The aim here is to find the pressure at which SrIBr (P4/nmm) attains a mean nearest-neighbour distance of 3.30 Å, to within 0.01 Å. The answer comes from calculations with PBE, run in GPAW. Calculations are available only at the following settings: 0, 0.5, 1 and 1.5 GPa.

At 0.5 GPa, the starting point, the calculation returns 3.32 Å. It is well established that pressure usually brings the atoms closer together. As the current result was too high, the setting 1.5 GPa was the sensible next choice, and it returned 3.28 Å. A straight line through the previous two results meets the target at approximately 1.00 GPa. Running at the nearest available setting, 1 GPa, gives 3.30 Å. That is close enough to the target of 3.30 Å, so the search stops after three runs.